In this part I wanted to find out which of 12 crystals that contain molybdenum has a static permittivity of 25.03, within 1.00. I calculated the static permittivity for one candidate at a time with PBEsol in VASP.

From earlier calculations, I already knew the band gap of each candidate. These values are listed here:

| candidate | band gap (eV) |
|---|---|
| MoPbO4 (I4_1/a) | 2.533 |
| K3Mo2IO7 (P6_3/mmc) | 2.809 |
| MoTeO6 (P4mm) | 0.321 |
| Na4WMoO8 (F-43m) | 4.546 |
| Li2MoGeO6 (R-3) | 2.382 |
| K2MoO4 (spinel) | 4.574 |
| CaMoO4 (I4_1/a) | 3.354 |
| CaMoSnO6 (P312) | 2.010 |
| CsInMo2O8 (P-3m1) | 4.162 |
| NaLiHfMoO6 (R3) | 2.240 |
| Na2MoSnO6 (R-3) | 2.329 |
| SrMoSnO6 (P312) | 1.993 |

My choice was guided by a trend in earlier results for crystals that contain molybdenum: those with a larger band gap mostly have a lower static permittivity.

For Li2MoGeO6, the first candidate, I got a static permittivity of 44.90.

Because the result was too high, I looked for a larger band gap and chose CsInMo2O8 at 4.162 eV. I got 6.50.

From a linear estimate based on the last two results, the target should lie near a band gap of 3.303 eV. The closest remaining candidate was CaMoO4, at 3.354 eV, which gave 11.81.

This was too low, so I chose a crystal with a smaller band gap next: MoPbO4, whose band gap is 2.533 eV. It gave 25.80.

So this is the crystal I was searching for, and I stopped at this point.